A search of crystals that contain strontium for a specified band gap

Using revPBE in FLEUR MaX-R8.1, the band gap is calculated for one candidate after another, in order to find which of 13 crystals that contain strontium reaches 0.94 eV within 0.10 eV. The geometries used here come from a relaxation carried out beforehand with r2SCAN. The table below lists the mean atomic mass of each candidate, which is already known.

```
candidate            mean atomic mass (u)
RbSr3AsSe2 (P4/mmm)                  83.0
SrSe (rock salt)                     83.3
SrGa2 (P6/mmm)                       75.7
SrCu2Sb2 (P-3m1)                     91.6
BaSrHf2O6 (Fm-3m)                    67.8
SrZn2Ge2 (I4/mmm)                    72.7
SrZn2N2 (P-3m1)                      49.3
Sr2ZrO4 (I4/mmm)                     47.2
Sr2HfTiO6 (P4/mmm)                   49.8
SrZn2Sb2 (P-3m1)                     92.4
SrZn2P2 (P-3m1)                      56.1
Sr2TiO4 (I4/mmm)                     41.0
SrGaGeH (P3m1)                       57.7
```

The choice is guided by earlier results for crystals that contain strontium: where the mean atomic mass is higher, the band gap mostly takes a smaller value.

For RbSr3AsSe2, the first candidate, the calculation gives 0.00 eV. As the value falls short of the target, the next candidate should have a lower mean atomic mass. This is SrZn2Ge2, at 72.7 u, which gives 0.00 eV. To raise the result, the search moves to a lower mean atomic mass: SrGaGeH, with 57.7 u, gives 0.62 eV. The last two results, joined by a straight line, point to a mean atomic mass of about 50.0 u. The nearest candidate left is Sr2HfTiO6 (49.8 u), which gives 2.51 eV. The last two results suggest, by a linear estimate, a mean atomic mass of about 56.4 u. SrZn2P2 is closest among those left, at 56.1 u. It yields 0.89 eV. As this agrees with the target value of 0.94 eV within the tolerance, this crystal is the one sought.